Which of the barium-doped crystals reaches the target change in volume per atom

Which of 9 barium-doped crystals reaches a change in volume per atom of -2.120 % within 0.100 %? We answer this by calculating each candidate in turn with r2SCAN in VASP.

Previous calculations supply the distance to the site's neighbours for each candidate, listed here.

| candidate | crystal structure | defect | mean distance to neighbours (Å) |
|---|---|---|---|
| YBiO4 | I4_1/amd | Ba-doped, cell of 24 atoms | 2.6095 |
| K4ZnAsP | R3m | Ba-doped, cell of 28 atoms | 3.7288 |
| Y3ScO6 | R3 | Ba-doped, cell of 30 atoms | 2.6539 |
| LaPd2Ge2 | I4/mmm | Ba-doped, cell of 25 atoms | 3.3971 |
| SrSi2 | P4_132 | Ba-doped, cell of 48 atoms | 3.3292 |
| CsHg2 | cubic Laves | Ba-doped, cell of 24 atoms | 3.8728 |
| Sr3Sc2O6 | I4/mmm | Ba-doped, cell of 33 atoms | 2.7164 |
| RbH | rock salt | Ba-doped, cell of 54 atoms | 2.7512 |
| Sr2TiNbO6 | I4/m | Ba-doped, cell of 30 atoms | 2.8447 |

The choice follows a trend in earlier results for barium-doped crystals: a larger distance to the site's neighbours usually comes with a smaller change in volume per atom.

1. The first candidate is Ba-doped YBiO4, and its change in volume per atom comes out as 5.971 %.
2. Too high. The next candidate, Ba-doped CsHg2, has a larger distance to the site's neighbours (3.8728 Å) and yields -2.153 %.

This crystal meets -2.120 %, and the search concludes.